**Searching crystals of space group Cc for a wanted density**

The task: among 10 crystals of space group Cc, find a crystal with a density of 4.9 g/cm³, within 0.1 g/cm³. MACE with MACE-MPA-0 calculates one candidate after another.

We start from the mean atomic mass of each candidate, which the table gives:

| candidate | mean atomic mass (u) |
|---|---|
| AlGaInAs3 | 72.7 |
| AsPO5 | 26.6 |
| GaCuAsCl | 60.9 |
| AlGaO3 | 28.9 |
| YMg2NbO6 | 32.6 |
| BaGa2O4 | 48.7 |
| TiSiO4 | 23.3 |
| MnAgAsS3 | 55.7 |
| Si2Ge3Sn | 65.5 |
| AlIn2As3 | 80.2 |

To choose among the candidates, the search uses what earlier results show for crystals of space group Cc, namely that a higher mean atomic mass mostly comes with a higher density.

For YMg2NbO6, the first candidate, the calculated density is 4.0 g/cm³. This is too low, so the next candidate has a higher mean atomic mass: MnAgAsS3, with 55.7 u. It gives 4.1 g/cm³. The result lies below the target. We therefore turn to AlGaInAs3, whose mean atomic mass of 72.7 u is higher, and obtain 4.7 g/cm³. A straight line through the last two results puts the target at a mean atomic mass of about 78.4 u. Among the crystals left, AlIn2As3 comes nearest with 80.2 u, and it gives 4.9 g/cm³. This crystal is therefore the one the search looks for.